Which strain along [100] under uniaxial stress brings the mean nearest-neighbour distance of Fe3NiP4 (Pm) to 2.2037 Å within 0.0008 Å? Runs with PET-OMAD-S in UPET 0.3.1 answer this. The available settings are -1.5, 0, +1.5 and +3 %. No other settings can be run.

We start at 0 %. The result is 2.1963 Å. Because stretching a crystal usually moves its atoms apart, a result that is too low calls for a move toward +3 %. That run gives 2.2055 Å. The results at 0 % and +3 % bracket the target. The run at +1.5 %, in between, gives 2.2016 Å. The search ends without a match. The target of 2.2037 Å falls between the results for +1.5 % and +3 %, but both miss the tolerance. +3 % comes closest, at 2.2055 Å. Linear interpolation gives about +2.3 % for the target.